The aim of this part of the work was to locate the pressure for which the maximum atomic spin moment of LaTiO3 (P-3m1) equals 0.882 μB within a tolerance of 0.002 μB. The calculations were carried out with PBE in VASP 6.6.1. Since runs are possible only at 0, 2.5, 5 and 10 GPa, the answer is restricted to these values.

We began at 5 GPa, where the calculation yields 0.879 μB. The value is below the target, but a single point cannot reveal which way to move, so a further calculation at 0 GPa was performed. It gives 0.888 μB. Drawing a straight line through the last two points suggests that the target is reached at roughly 3.3 GPa. At the nearest available setting, 2.5 GPa, the calculation yields 0.883 μB. The result is thus within the tolerance, and the search concluded after three runs in total.